### Finding the biaxial strain in the (100) plane at which Ga2O3 (C2/m) reaches a target density

Using MACE-MPA-0+D3(BJ) in MACE 0.3.16, we searched for the biaxial strain in the (100) plane at which the density of Ga2O3 (C2/m) equalled 5.67 g/cm³ within 0.01 g/cm³. Runs could be carried out only at 0, +1.5, +3 and +4.5 %, so the search was restricted to these settings.

The first run, at 0 %, gave 5.81 g/cm³. At this stage the value was too high. It is known that stretching a crystal usually lowers its density. The search therefore continued with +1.5 %, and the result was 5.73 g/cm³. Treating the last two results as lying on a straight line gave an estimate of about +2.6 %, so the next run was made at +3 %, yielding 5.67 g/cm³. The result was close enough to 5.67 g/cm³, within the tolerance, and the search stopped here.